At which strain along [001] under uniaxial stress does the band gap of Si2GeN4 (P2_1/m) come to 3.42 eV, within 0.01 eV? I tried to answer this with PBE calculations in VASP 6.6.1. I could only run the calculations at -0.5, 0, +0.5 and +1 %, so the answer has to come from those settings.

I began with 0 %, which gives 3.49 eV. Since the value is too high and one run cannot show the direction, I added a run at -0.5 %. It gives 3.53 eV.

Drawing a straight line through the last two results, I expect the target near +0.88 %. I ran the closest available setting, +1 %, and got 3.42 eV. That result lies within the tolerance, so three runs were all it took.